This section looks for one among 8 crystals that contain magnesium with an effective electron mass of 0.15 mₑ, within 0.01 mₑ. Candidates are calculated one at a time with PBE in CP2K. The crystal structures had been relaxed with PBEsol before these calculations. Below, the band gap of each candidate is given. All values stem from earlier calculations.

| candidate | band gap (eV) |
|---|---|
| Mg2SiGeN4 (Pc) | 3.446 |
| MgCO3 (R-3c) | 5.029 |
| Mg3CdO4 (Cm) | 1.983 |
| Mg5ZnO6 (C2/m) | 3.563 |
| MgZnCd2O4 (Pm) | 0.538 |
| Mg2ZnO3 (I4/mmm) | 2.360 |
| Mg2Sc2AlGaO8 (Pm) | 3.711 |
| MgHf2ZnO6 (R3) | 4.597 |

Earlier results for crystals that contain magnesium show that those with a larger band gap mostly have a larger effective electron mass. This guides the choice.

First, Mg2ZnO3 is calculated. The result is 0.29 mₑ.

This lies above the target. A crystal with a smaller band gap is tried next: Mg3CdO4, at 1.983 eV. The result is 0.29 mₑ.

The result is too high. The next candidate is MgZnCd2O4, with a smaller band gap of 0.538 eV. It gives 0.14 mₑ.

This is the crystal that was looked for. The search ends here.